This section searches 12 crystals of space group P3m1 for one whose minimum direct gap is 0.453 eV, within 0.100 eV. Each candidate is calculated in turn with PBE in VASP 6.6.1.

Each candidate's mean atomic mass is known beforehand and is shown in the following table.

| candidate | mean atomic mass (u) |
|---|---|
| Zn2Pb2TeS3 | 96.12 |
| Zn6Hg2SeS7 | 68.55 |
| Zn3Hg3Pb2S8 | 91.80 |
| BaSrCaMgSi2O8 | 33.82 |
| Al2InSb3 | 89.01 |
| ZnCd2Se3 | 87.85 |
| ZrSi3C4 | 27.94 |
| Al7GaN8 | 23.17 |
| Mg2Cd2HgTe5 | 111.20 |
| SnC3O8 | 23.56 |
| La3Sc2InN6 | 58.79 |
| Cd8SeS7 | 75.17 |

Since earlier results for crystals of space group P3m1 show that those with a higher mean atomic mass mostly have a smaller minimum direct gap, the mean atomic mass of each candidate offered a guide to where its minimum direct gap would lie.

The first candidate is ZrSi3C4, and its minimum direct gap comes out as 1.199 eV. The result is too high. Turning to a higher mean atomic mass, the next candidate is La3Sc2InN6 (58.79 u), which gives 0.619 eV. According to a straight line through the last two results, a mean atomic mass of about 67.62 u should meet the target. The closest of the remaining crystals is Zn6Hg2SeS7, with 68.55 u, which gives 0.754 eV. With Zn6Hg2SeS7, the result moved in the wrong direction, so the mean atomic mass does not fully determine the outcome. The search continues from here. With the value too high, a candidate with a higher mean atomic mass follows. ZnCd2Se3, whose mean atomic mass is 87.85 u, gives 0.538 eV. This crystal is the one that was looked for, and the search ends after four runs.